Using PBEsol in VASP, we calculate the maximum zone-centre phonon frequency without LO shift of 11 crystals that contain arsenic one by one until a value of 416 cm⁻¹, within 20 cm⁻¹, is found. We begin from the bulk modulus of the candidates, taken from earlier calculations and given in the table that follows.

| candidate | bulk modulus (GPa) |
|---|---|
| Al2BAs3 (P3m1) | 82 |
| In5AsP4 (I-4) | 64 |
| TaAs2 (C2/m) | 147 |
| CaMg2AsN (P4/mmm) | 80 |
| BAs (zinc blende) | 141 |
| BAsC2 (Pmm2) | 230 |
| GaAl3As4 (R3m) | 72 |
| AlInAsP (Pmn2_1) | 70 |
| Al2In2Sb3As (Pmm2) | 51 |
| B4SbAsP2 (Pmm2) | 143 |
| Zn2AsI (R3m) | 30 |

To guide the choice, we rely on earlier results for crystals that contain arsenic: in these, a higher bulk modulus is mostly found together with a higher maximum zone-centre phonon frequency without LO shift. For BAs, the first candidate, the calculation yields 691 cm⁻¹. To bring the value down, the next candidate is AlInAsP, with a lower bulk modulus, namely 70 GPa. Its result is 415 cm⁻¹. With this value inside the tolerance, the search is complete after two runs, and this crystal is the one sought.